# Identifying a crystal with the required ionisation energy from among sheets that contain sulfur

Which of 12 sheets that contain sulfur has an ionisation energy of 6.6 eV, within 0.1 eV? Candidates are calculated one by one, using HSE03 in VASP 6.6.1. The geometries used here are those obtained from an earlier relaxation with PBEsol. Values of band gap from earlier calculations are available for all candidates and are given here.

| candidate | band gap (eV) |
|---|---|
| Zr2TeSeS2 | 0.642 |
| ZrHfS6 | 1.730 |
| GeSnSe3S | 0.744 |
| PtS2 | 2.441 |
| ZrS3 | 1.757 |
| ZrPtSe2S2 | 0.948 |
| Zr2Hf4Se7S5 | 1.199 |
| Sb4Se5S | 1.435 |
| ZrTi3Se4S4 | 0.157 |
| CoPS4 | 1.945 |
| Sn3S2O4 | 3.781 |
| Zr2Hf4Se11S | 0.963 |

For sheets that contain sulfur, previous results indicate that the ionisation energy is mostly higher where the band gap is larger. The choice of the next candidate follows this trend.

The first candidate is Zr2Hf4Se11S, with an ionisation energy of 5.9 eV. This is below the target, so a crystal with a larger band gap was chosen next: CoPS4, whose band gap is 1.945 eV. It gives 6.4 eV. The straight line through the two latest results meets the target at a band gap of about 2.338 eV. Among the remaining crystals PtS2, with 2.441 eV, is closest, and its result is 6.8 eV. Search closed after three runs. On the results to date and the rule used to guide the search, the required crystal should have a band gap between 1.945 eV and 2.441 eV. None of the candidates not yet tried falls within that range. The nearest result was that of CoPS4, at 6.4 eV.